Crystals of 5 elements screened by minimum direct gap

The question is which of 12 crystals of 5 elements reaches a minimum direct gap of 1.10 eV to within 0.20 eV. Candidates are calculated one after another with HSE06@PBE in GPAW. Structural relaxation preceded these calculations and was done with PBE.

Known mean atomic mass of the candidates:

```json
[
  {"candidate": "Ca4TaNbAl2O12", "structure": "I4/mmm", "mean atomic mass (u)": 34.01},
  {"candidate": "Al5GaSb4AsP", "structure": "Pm", "mean atomic mass (u)": 66.46},
  {"candidate": "ZrHfGeSnO6", "structure": "R3m", "mean atomic mass (u)": 55.70},
  {"candidate": "Cd4SiGeSn2O12", "structure": "R-3", "mean atomic mass (u)": 48.99},
  {"candidate": "Rb4Si2GeCS2", "structure": "Cm", "mean atomic mass (u)": 54.68},
  {"candidate": "ZrHf2Si4SnO16", "structure": "Immm", "mean atomic mass (u)": 38.97},
  {"candidate": "AlGaIn2As2P2", "structure": "Pm", "mean atomic mass (u)": 67.27},
  {"candidate": "KHf2AlS5O", "structure": "Amm2", "mean atomic mass (u)": 59.94},
  {"candidate": "CsBe2BO3F2", "structure": "R32", "mean atomic mass (u)": 27.53},
  {"candidate": "ZrHfSiGeO8", "structure": "I-4m2", "mean atomic mass (u)": 41.54},
  {"candidate": "KLiTaNbO6", "structure": "C2", "mean atomic mass (u)": 41.59},
  {"candidate": "Al3GaSbAs2P", "structure": "Amm2", "mean atomic mass (u)": 56.66}
]
```

The choice is guided by earlier results for crystals of 5 elements: in most of them, a higher mean atomic mass is accompanied by a smaller minimum direct gap.

Candidate 1: Ca4TaNbAl2O12. Result: 3.31 eV. Since the value lies above the target, Cd4SiGeSn2O12 is chosen for its higher mean atomic mass of 48.99 u. Its result is 2.46 eV. This is too high, so a crystal with a higher mean atomic mass is taken next: ZrHfGeSnO6, with 55.70 u. It gives 4.39 eV. ZrHfGeSnO6 does not follow the working rule: its result lies further from the target. The mean atomic mass cannot be the whole story, so the search proceeds. Since the value lies above the target, AlGaIn2As2P2 is chosen for its higher mean atomic mass of 67.27 u. Its result is 1.13 eV. This crystal is therefore the one sought, and no further candidates are examined.